## Screening crystals that contain nitrogen for a desired band gap

Which of 11 crystals that contain nitrogen has a band gap of 2.68 eV, within a tolerance of 0.09 eV? To answer this, the band gap of individual candidates is calculated in turn with B3LYP in VASP. Prior to these calculations, the crystal structures were relaxed with PBEsol. The mean atomic mass of each candidate is already known and is listed in the following table.

<table>
<tr><th>candidate</th><th>structure</th><th>mean atomic mass (u)</th></tr>
<tr><td>Y3GaN4</td><td>P-4m2</td><td>49</td></tr>
<tr><td>Al2GaIn9N12</td><td>P31m</td><td>55</td></tr>
<tr><td>GaAl3N4</td><td>Cm</td><td>26</td></tr>
<tr><td>CaMg2N2</td><td>P-3m1</td><td>23</td></tr>
<tr><td>YSc2In3N6</td><td>Cm</td><td>51</td></tr>
<tr><td>ScAlN2</td><td>R-3m</td><td>25</td></tr>
<tr><td>ScGaIn2N4</td><td>P3m1</td><td>50</td></tr>
<tr><td>Y2Sc3InN6</td><td>P3m1</td><td>43</td></tr>
<tr><td>AlIn3N4</td><td>P3m1</td><td>53</td></tr>
<tr><td>Au4NF</td><td>P-43m</td><td>137</td></tr>
<tr><td>AlGaInN3</td><td>P3m1</td><td>42</td></tr>
</table>

As earlier results for crystals that contain nitrogen show, those with a higher mean atomic mass mostly have a smaller band gap, and this relationship informs the order in which candidates are examined.

The calculation for Al2GaIn9N12, taken first, gives 1.67 eV. Since the result falls short of the target, the next candidate is chosen with a lower mean atomic mass. This is GaAl3N4, with a mean atomic mass of 26 u, and its calculation yields 5.38 eV. The straight line defined by the last two results reaches the target at a mean atomic mass of approximately 47 u. The next calculation is therefore made for Y3GaN4, whose mean atomic mass of 49 u is closest, and gives 2.72 eV. The result matches the target of 2.68 eV within the tolerance, so this crystal is identified as the one sought.